What share of N replaced by C gives Ti3Sn3N8 (P-6) the gap between filled and empty levels we are after

The aim was a gap between filled and empty levels of 0.24 eV for Ti3Sn3N8 (P-6), within 0.09 eV, by adjusting the share of N replaced by C. All runs were PBE calculations in SIESTA. We can run at 0, 4.17, 6.25 and 12.5 %, but not at anything in between or beyond those.

Starting at 4.17 %, I obtained 0.46 eV.

Since the result is above the target and one run says nothing about the direction, I ran a second calculation at 12.5 %, which came to 0.00 eV.

A straight line through the last two runs reaches the target at about 8.2 %. The nearest available setting is 6.25 %, which gave 0.45 eV.

So the search ends without a match. The target, 0.24 eV, falls between the results for the neighbouring settings 6.25 % and 12.5 %, and neither is within the tolerance. The closest result is 0.45 eV, for 6.25 %. On a straight line between the two, the target would be met at about 9.2 %.